### Progress on finding a wanted maximum atomic spin moment among films that contain tin

Which of 9 films that contain tin has a maximum atomic spin moment of 3.50 μB, within 0.10 μB? We calculate the maximum atomic spin moment one candidate at a time with PBE in CP2K 2026.2. Before these calculations, PBEsol relaxes all crystal structures.

The table shows the density of states near the Fermi level of every candidate, taken from earlier calculations.

```
candidate      crystal structure                     film  DOS within 0.2 eV of the Fermi level (states/eV per atom)
MnNi2Sn(110)             Heusler                    6.3 Å                                                      0.571
CoSn(10-10)               P6/mmm                   10.5 Å                                                      0.867
GaFe6Sn(0001)                  –   8 Å, Ga at the surface                                                      0.849
Fe6SiSn(0001)                  –   8 Å, Si at the surface                                                      0.777
Fe3Sn(0001)                    –   8 Å, Sn at the surface                                                      0.770
Mn3Sn(0001)             P6_3/mmc                    6.4 Å                                                      1.113
MnSn2(101)                I4/mcm                    6.2 Å                                                      0.682
Ti3Sn(110)                 Fm-3m                    9.2 Å                                                      1.315
NiSnTe2(001)                   –  13 Å, Ni at the surface                                                      0.858
```

For films that contain tin, earlier results show that the maximum atomic spin moment mostly falls as the density of states near the Fermi level rises, with a higher density of states near the Fermi level giving a smaller maximum atomic spin moment. This steers the search.

We start with GaFe6Sn(0001), which gives 2.68 μB. To bring the value up, we take Fe3Sn(0001), a crystal with a lower density of states near the Fermi level of 0.770 states/eV per atom. The result is 2.59 μB. This time the rule of thumb fails: Fe3Sn(0001) moves the result away from the target. We keep in mind that density of states near the Fermi level is not all that counts and go on. We are below the target and move to a lower density of states near the Fermi level: MnSn2(101), at 0.682 states/eV per atom, yields 3.43 μB. The result identifies this crystal as the one sought, which completes the search.